For Ti2Ta2Co5Ni (P4mm) we are looking for the strain along [001] under uniaxial stress that gives a transverse strain of -0.539 %, with a tolerance of 0.070 %. The calculations use PET-OMat-S in UPET. Keep in mind that runs are possible only at -2, -1, +1 and +2 %, and at no other setting.

The first run is at -1 %, and it gives 0.335 %. The result is too high. It helps to recall that a crystal that is stretched in one direction usually shrinks across it. Following that, we try +1 %, which gives -0.326 %.

The linear estimate from the last two runs is about +1.6 %. We take +2 %, the nearest setting we have, which gives -0.661 %. There is no setting left to try. Between +1 % and +2 %, which are neighbours, the result passes -0.539 %, but both runs fall outside the tolerance. We report +2 % as the closest, with -0.661 %, and note that a straight line between the two results gives about +1.6 %.